# Pressure and the volume per atom of Si5SnC6 (P3m1)

The question addressed here is at which pressure the volume per atom of Si5SnC6 (P3m1) comes to 10.94 Å³, allowing a deviation of 0.02 Å³. Calculations with PBEsol, run in VASP, are used to answer it. Runs can be carried out at 0, 1.5, 3, 4.5 and 6 GPa and at no other settings.

The search begins at 0 GPa, where the result is 11.22 Å³.

The result up to here was too high. Given that pressure lowers the volume per atom, the appropriate next setting was 1.5 GPa, and it gave 11.14 Å³.

Since the last change helped but did not go far enough, the next calculation is placed at 3 GPa, beyond the previous setting. It gives 11.06 Å³.

The last step went in the right direction but not far enough, so the next run is made further on, at 4.5 GPa, and gives 10.99 Å³.

From a straight line through the previous two points, the target should lie at about 5.6 GPa. The run at 6 GPa, the closest setting available, returns 10.91 Å³.

Although the target of 10.94 Å³ lies between the results of 4.5 GPa and 6 GPa, which are neighbours among the available settings, neither result is within the tolerance, so no setting was found. Of the two, 6 GPa is closer, at 10.91 Å³, and a straight line through both results reaches the target near 5.4 GPa.